PW91 calculations in FLEUR are run one candidate at a time to find which of 11 crystals that contain aluminium has a band gap of 4.79 eV, within 0.10 eV. Relaxation of the structures had been done with PBEsol in advance. Each candidate's mean atomic mass is known beforehand and shown in the table below.

```
candidate  structure  mean atomic mass (u)
Al2NiCu       P4/mmm                    44
ScAlO3           R3c                    24
YAlO3         I4/mcm                    33
ScVAlAs       Pmn2_1                    49
AlBAs2         P-4m2                    47
AlBSb2          P3m1                    70
YAl5N6          P2/m                    26
InAlSb2        P-4m2                    96
Al4NiCu3        Pmmm                    45
Al2AsP          P3m1                    40
NaAlGa        P4/nmm                    40
```

Earlier results for crystals that contain aluminium show that those with a higher mean atomic mass mostly have a smaller band gap, and this guides the choice.

InAlSb2 is the first candidate. Its band gap is 0.49 eV.

Since the result is too low, Al4NiCu3 is chosen for its lower mean atomic mass (45 u). It gives 0.00 eV.

Against the rule of thumb, Al4NiCu3 lies further from the target, which shows that mean atomic mass alone does not decide. The search continues. YAl5N6 follows, as its mean atomic mass of 26 u is lower and the last result was too low. The result is 1.97 eV.

ScAlO3 follows, as its mean atomic mass of 24 u is lower and the last result was too low. The result is 4.74 eV.

This meets the target: ScAlO3 gives 4.74 eV, after four runs.